The aim is to find the biaxial strain in the (110) plane at which the density of NbAs (I4_1md) comes to 7.67 g/cm³, within 0.01 g/cm³, using CHGNet 0.3.0 calculations in the chgnet package. Calculations can be carried out only at the following settings: -2, -1, 0, +1 and +2 %.

A first run at 0 % yields 7.80 g/cm³. Physically, stretching a crystal usually lowers its density. The value so far being too high, the next run uses +1 % and produces 7.74 g/cm³. The last two runs, joined by a straight line, put the target near +2.2 %. +2 % is the closest available setting and gives 7.67 g/cm³. Here the result falls within the tolerance, which concludes the search.